To identify a crystal with a band gap of 1.219 eV (tolerance 0.100 eV) among 10 crystals of three elements, G0W0@PBEsol calculations were run in VASP for one candidate at a time. All crystal structures had been relaxed with r2SCAN+rVV10 before these calculations.

The following table gives the mean atomic mass of each candidate, which was available beforehand.

```
candidate  structure  mean atomic mass (u)
GeSnSe2       Pmn2_1                 87.32
Ge2OF2          C2/m                 39.85
Ge3PbSe4          Pm                 92.62
W2MoS6          P3m1                 72.89
Ge4TeSe3      P2_1/m                 81.88
HfSnO3           R-3                 69.04
Ge3PbS4           Pm                 69.17
AlGeTe3        P-31m                 96.48
WMo3S8          Pmm2                 60.68
Ge2Bi2Te5      P-3m1                133.47
```

For crystals of three elements, previous results indicated that a higher mean atomic mass was mostly accompanied by a smaller band gap. This trend was used to choose the next candidate.

Starting with GeSnSe2, we obtained 0.791 eV. Since the value fell short of the target, the next candidate had a lower mean atomic mass. This was Ge4TeSe3 (81.88 u), which gave 0.913 eV. As the last result was too low, the search moved to a lower mean atomic mass and took W2MoS6 (72.89 u), giving 1.461 eV. No further candidate was calculated. Taken together, the results and the search rule indicated mean atomic mass between 72.89 u and 81.88 u for the wanted crystal, yet no untried candidate had a value there. Of all the results, that of W2MoS6 came closest, with 1.461 eV.